Using the unnamed code with r2SCAN, several runs were made to find the pressure at which Ta (bcc) has a volume per atom of 17.73 Å³, allowing a difference of 0.02 Å³. Only a fixed set of settings is available for the runs, namely 0, 1.5, 3 and 4.5 GPa.

At 3 GPa, the first calculation gives 17.78 Å³.

The current result is too high. From physics it is known that pressure lowers the volume per atom. Following this, the next run used 4.5 GPa and gave 17.66 Å³. Between 3 GPa and 4.5 GPa there are no further settings to try, and the target of 17.73 Å³ lies between their results without either being within the tolerance. The closest result is 17.78 Å³, obtained with 3 GPa. A straight line between the two points crosses the target at about 3.6 GPa.